The aim is to find the biaxial strain in the (0001) plane at which CrFeO3 (R3c) has a density of 5.026 g/cm³ to within 0.008 g/cm³. Each run is a SevenNet-0 calculation in SevenNet 0.13.0. No settings other than -1, 0, +1 and +2 % can be run.

Starting from 0 % gives 4.968 g/cm³. The search moves to −1 %, because the value is too low and stretching a crystal usually lowers its density. The result there is 5.022 g/cm³. The tolerance is met, and the search concludes.